Search over biaxial strain in the (0001) plane for a chosen density of InN (wurtzite)

Goal: a density of 6.676 g/cm³ for InN (wurtzite), within 0.009 g/cm³, by adjusting the biaxial strain in the (0001) plane. All runs use PBE+D3(BJ) in SIESTA. Runs are possible at -0.75, 0, +0.75 and +1.5 %, and at no settings outside this list.

At 0 %, the first calculation yields 6.614 g/cm³.

So far the result has been too low. Stretching a crystal usually lowers its density, which is why I chose -0.75 % for the next run. The result was 6.676 g/cm³. This result is close enough to the target of 6.676 g/cm³, and I end the search after two runs.